I look for a band gap of 0.587 eV, within 0.100 eV, among 12 crystals of space group P-4m2. The calculations are done with G0W0@LDA in ABINIT, one crystal at a time. The geometries used here come from an earlier relaxation with PBE, which is a different method. The table below lists the mean atomic mass of each candidate, which is already known.

| candidate | mean atomic mass (u) |
|---|---|
| ZrHfSe4 | 98 |
| YNbO4 | 41 |
| ZrGeO4 | 38 |
| GeSiC2 | 31 |
| ScNbO4 | 34 |
| GaAlP2 | 40 |
| Si3Sn | 51 |
| MgZnO2 | 30 |
| GaInP2 | 62 |
| Al2AsP | 40 |
| YTaO4 | 56 |
| AlInP2 | 51 |

Among crystals of space group P-4m2, a higher mean atomic mass has mostly gone with a smaller band gap in earlier results, so I let that steer the search.

Starting with GeSiC2, I get 2.364 eV. The result is too high. The next candidate should have a higher mean atomic mass, so I take GaInP2, with 62 u, and obtain 1.315 eV. Since the value lies above the target, I choose a crystal with a higher mean atomic mass. This is ZrHfSe4 (98 u), which gives 0.545 eV. That is within the tolerance, so this is the crystal I was looking for.